Determination of the biaxial strain in the (11-20) plane that sets the volume per atom of Mg4Ta2O9 (P-3c1)

For Mg4Ta2O9 (P-3c1), the biaxial strain in the (11-20) plane is varied until the volume per atom equals 10.87 Å³ within 0.03 Å³. Each run uses PET-OMat-S in UPET. The available settings are restricted to -1.5, 0, +1.5 and +3 %.

At 0 %, the first calculation yields 11.11 Å³. −1.5 % is chosen next because the value so far is too high and stretching a crystal usually gives it more volume. It gives 10.89 Å³. With this result inside the tolerance of the target, the search is complete.